## Target maximum gap near the Fermi level in point defects in crystals that contain selenium

Goal: find one of 8 point defects in crystals that contain selenium with a maximum gap near the Fermi level of 0.28 eV, within 0.02 eV. Candidates are calculated one by one with rVV10 in the unnamed plane-wave code.

Earlier calculations give the change in volume per atom of every candidate. The values are listed below.

| candidate | crystal structure | defect | change in volume (%) |
|---|---|---|---|
| InSe | P6_3/mmc | B-doped, cell of 32 atoms | −1.296 |
| GeSnSe2 | Pmn2_1 | Cl-doped, cell of 32 atoms | −0.599 |
| W2SeS3 | P3m1 | P-doped, cell of 24 atoms | −0.413 |
| Sn2SeS | Pmn2_1 | Br-doped, cell of 32 atoms | 0.678 |
| W4Se7S | Pm | P-doped, cell of 24 atoms | −0.852 |
| WMoTeSe3 | Cm | Sb-doped, cell of 24 atoms | 1.013 |
| SnSb2Te2Se2 | R3m | Al-doped, cell of 28 atoms | −0.605 |
| Al3Ga5Se4S4 | P3m1 | P-doped, cell of 48 atoms | −0.137 |

In earlier results for point defects in crystals that contain selenium, the change in volume per atom and the maximum gap near the Fermi level mostly rise together. A larger change in volume per atom points to a larger maximum gap near the Fermi level. This guides the search. The search begins with Br-doped Sn2SeS, which gives 0.56 eV. This is too high. So a crystal with a smaller change in volume per atom is next: Cl-doped GeSnSe2, with −0.599 %. It gives 0.49 eV. The result is above the target. Next is B-doped InSe, whose change in volume per atom is smaller, at −1.296 %. It gives 0.29 eV. The search is complete. This is the crystal it was looking for.